### Biaxial strain in the (010) plane required for a given volume per atom of YSc4N5 (C2/m)

This memo describes a search for the biaxial strain in the (010) plane at which YSc4N5 (C2/m) has a volume per atom of 11.400 Å³, with a tolerance of 0.050 Å³. The calculations use PET-OMAD-S in UPET 0.3.1. Calculations are available only at the following settings: -4.5, -3, -1.5 and 0 %.

An initial run is made at 0 % and gives 11.785 Å³.

With the result too high, the next setting is chosen on the side indicated by physics: stretching a crystal usually gives it more volume. The run at -3 % returns 11.260 Å³.

The linear estimate based on the last two runs is approximately -2.2 %. The closest setting that can be used is -1.5 %, and it yields 11.519 Å³.

Although the results for -3 % and -1.5 % enclose the target of 11.400 Å³, neither lies within the tolerance, and no setting between them is available. The closest result is 11.519 Å³, obtained with -1.5 %. A linear estimate puts the required setting at about -2.2 %.